We look for a crystal among 11 crystals of four elements with a formation energy of -1.87 eV/atom, to within 0.07 eV/atom. Each candidate is calculated separately, using PBE in VASP 6.6.1.

For every candidate, the mean atomic mass is known beforehand and given below.

```json
[
  {"candidate": "Ho2Fe5SiC2 (P4/mbm)", "mean atomic mass (u)": 66.1},
  {"candidate": "La2MgCo4Ge4 (Cmcm)", "mean atomic mass (u)": 75.3},
  {"candidate": "CaZnCdTe3 (P3m1)", "mean atomic mass (u)": 100.1},
  {"candidate": "Y2Sc6CN (Fm-3m)", "mean atomic mass (u)": 47.4},
  {"candidate": "KLaZr2O6 (Pmm2)", "mean atomic mass (u)": 45.6},
  {"candidate": "Mn5In4Pd10Sb (R-3m)", "mean atomic mass (u)": 96.0},
  {"candidate": "SnPbSO2 (P4/mmm)", "mean atomic mass (u)": 78.0},
  {"candidate": "Ca3ZnCu2O6 (P2/m)", "mean atomic mass (u)": 34.1},
  {"candidate": "Co2PdIrGe4 (Pm)", "mean atomic mass (u)": 88.4},
  {"candidate": "In2SiGeO7 (C2/m)", "mean atomic mass (u)": 40.2},
  {"candidate": "ZnHgAsBr (P3m1)", "mean atomic mass (u)": 105.2}
]
```

Earlier results for crystals of four elements show that those with a higher mean atomic mass mostly have a higher formation energy. This guides which candidate to try next.

We start with Co2PdIrGe4, which gives -0.27 eV/atom.

That is too high, so the next candidate has a lower mean atomic mass: Y2Sc6CN, with 47.4 u. It gives -0.32 eV/atom.

The target lies below this result, so the search continues with Ca3ZnCu2O6, which has a lower mean atomic mass of 34.1 u. It yields -1.86 eV/atom.

This crystal therefore meets the target of -1.87 eV/atom, and the search is complete after three runs.